Using PET-OMat-S in UPET, we calculate the longitudinal speed of sound of 14 crystals that contain barium in sequence until one reaches 3.36 km/s within 0.10 km/s. The following table gives the known mean atomic mass of every candidate.

| candidate | structure | mean atomic mass (u) |
|---|---|---|
| Ba2MgTeO6 | Fm-3m | 52.26 |
| Ba2PBr | R-3m | 96.38 |
| BaHfAl4Au4 | P4mm | 121.16 |
| BaHfAl2O6 | P4/mmm | 46.58 |
| Ba3Sr3Zn2N6 | P-6 | 63.55 |
| BaSrRu2O6 | Fm-3m | 52.31 |
| BaCaLi2Sb2 | P-3m1 | 72.47 |
| BaTiO3 | cubic perovskite | 46.64 |
| BaGa4Cu3 | P4/mmm | 75.86 |
| BaSi2 | P4_332 | 64.50 |
| BaSrMg4Sb4 | P2/m | 80.92 |
| BaCuGe3 | I4mm | 83.75 |
| BaGa2B2 | I4/mmm | 59.68 |
| BaPbS2 | P2_1/c | 102.16 |

The choice of the next candidate follows a trend seen in earlier results for crystals that contain barium: a higher mean atomic mass mostly accompanies a lower longitudinal speed of sound.

1. Starting with BaCaLi2Sb2, we obtain a longitudinal speed of sound of 3.97 km/s.
2. Since the value lies above the target, we choose BaSrMg4Sb4, a crystal with a higher mean atomic mass (80.92 u). It returns 4.05 km/s.
3. The rule of thumb fails for BaSrMg4Sb4, whose result moved away from the target. The mean atomic mass alone does not decide the outcome. To lower the result, the search moves to a higher mean atomic mass with BaCuGe3 (83.75 u), which gives 3.88 km/s.
4. Too high: the next candidate needs a higher mean atomic mass. Ba2PBr, at 96.38 u, yields 3.27 km/s.

This crystal meets the target of 3.36 km/s within the tolerance, so the search stops here.